Finding a wanted mean nearest-neighbour distance among crystals that contain iodine

This section looks for a mean nearest-neighbour distance of 1.822 Å among 10 crystals that contain iodine, with a tolerance of 0.060 Å. Calculations use r2SCAN in the unnamed code and are done one by one.

The candidates and their known mean atomic mass are listed here.

```
candidate	structure	mean atomic mass (u)
AgI	wurtzite	117.4
Cs2PbI5Br	I4mm	131.9
SnP2H5CI3	Amm2	48.2
TlPbI3	Cmcm	158.5
Cs2LiSbI6	Fm-3m	115.6
AlI3O9	P6_3	42.4
Cs4GeSnI12	R-3m	124.8
In4PIO4	C2/m	68.1
BaI2	Pnma	130.4
KSnI3	cubic perovskite	107.7
```

Earlier data on crystals that contain iodine show a trend. A higher mean atomic mass mostly comes with a larger mean nearest-neighbour distance.

1. First candidate: In4PIO4. Result: 2.260 Å.
2. The value is above the target, so we pick a lower mean atomic mass. AlI3O9 has 42.4 u and gives 1.821 Å.

This crystal matches the target. No further candidates are needed.